Candidates from a set of 10 point defects in crystals that contain magnesium are calculated one at a time with LDA in SIESTA, until one shows a maximum gap near the Fermi level of 1.4 eV within 0.1 eV.

Earlier calculations provide the distance to the site's neighbours for every candidate, as the following table shows.

```
candidate   crystal structure                      defect  mean distance to neighbours (Å)
CaMg5Te6                   Cm                      10% Ga                           2.8190
MgZn2CdS4                Amm2  Bi-doped, cell of 32 atoms                           2.7743
Mg4GeSnO8                P3m1  Li-doped, cell of 28 atoms                           2.2448
Mg5ZnO6                  P2/m                     8.33% N                           2.1006
Mg3SeS2                  P3m1  Te-doped, cell of 24 atoms                           2.7001
CaMg2Bi2                P-3m1  Sn-doped, cell of 30 atoms                           2.9691
Mg2ZnCdO4                P3m1                    6.25% Cl                           2.3647
MgTiNi2Sb2              I-42d                      25% Te                           2.7958
MgWO4                    P2/c  Se-doped, cell of 24 atoms                           2.2971
MgO2                     Pa-3  Pb-doped, cell of 48 atoms                           2.4175
```

The choice follows a trend from earlier results for point defects in crystals that contain magnesium: those with a larger distance to the site's neighbours mostly show a smaller maximum gap near the Fermi level.

The first candidate, CaMg5Te6 with 10% Ga, gives 1.1 eV. To bring the value up, we select Te-doped Mg3SeS2, whose distance to the site's neighbours of 2.7001 Å is smaller, and obtain 2.4 eV. The straight line through the last two results meets the target at a distance to the site's neighbours of about 2.7916 Å, so MgTiNi2Sb2 with 25% Te, with 2.7958 Å, comes next. It gives 0.4 eV. A linear estimate from the last two points suggests a distance to the site's neighbours near 2.7479 Å. The closest remaining candidate is Bi-doped MgZn2CdS4, at 2.7743 Å, giving 1.4 eV. With this result, the search finds the crystal that matches the target of 1.4 eV.